**Choosing the share of S replaced by Br that gives As2S3 (P2_1/c) a wanted maximum gap near the Fermi level**

At which share of S replaced by Br does the maximum gap near the Fermi level of As2S3 (P2_1/c) come to 1.366 eV, within 0.020 eV? This is answered with calculations in the unnamed plane-wave code, using r2SCAN+D3(BJ). The available settings are limited to 0, 2.78, 4.17 and 8.33 %.

At 4.17 %, the first run gives 1.306 eV.

This value is too low. One run does not show which way to go. A second run is therefore made at 2.78 %. It gives 1.362 eV. This value, 1.362 eV at 2.78 %, lies within the tolerance. The search ends here after two runs.